Which strain along [11-20] under uniaxial stress gives Si7SnC8 (P3m1) a volume per atom of 11.424 Å³? The tolerance is 0.020 Å³. Runs with GFN1-xTB in tblite settle this. Runs are available only at the following settings: -3, -1.5, 0, +1.5 and +3 %.

A first calculation at 0 % yields 11.514 Å³. The result up to now is too high. The relevant fact is that stretching a crystal usually gives it more volume. This points toward -1.5 %. At -1.5 % the value is 11.416 Å³. The result at -1.5 % is 11.416 Å³. This satisfies the target of 11.424 Å³. The search took two runs.